Tuning the lattice parameter c of Al5BP3N3 (Cm) through the pressure

For Al5BP3N3 (Cm), the pressure is to be found at which the lattice parameter c comes to 8.03 Å, with a tolerance of 0.01 Å. The runs are done with PET-OMat-S in UPET. The runs are restricted to 0, 3, 6 and 12 GPa.

The search is started at 0 GPa, where 8.29 Å results.

It is known that pressure usually shortens the lattice parameters. With the current value too high, the search was therefore moved to 3 GPa, which gave 8.23 Å.

From a straight line through the last two results, the target is expected near 13.0 GPa. The run is made at 12 GPa and gives 8.04 Å.

The result lies close enough to the target, and no further runs are needed. In total, three runs were made.

All runs described above are listed in the table below, in the order in which they were carried out.

| pressure (GPa) | c (Å) |
|---|---|
| 0 | 8.29 |
| 3 | 8.23 |
| 12 | 8.04 |